Target: a volume per atom of 15.260 Å³ for TiAl4W (Amm2), within 0.005 Å³. Variable: strain along [001] under uniaxial stress. Method: MACE-MPA-0 in MACE. The calculations can be done at -1, 0, +1 and +2 % and at no other setting.

First run: -1 %, giving 15.231 Å³.

Because stretching a crystal usually gives it more volume and the current value is too low, the next setting to try is 0 %. This yields 15.262 Å³. The tolerance is met. The search stops here.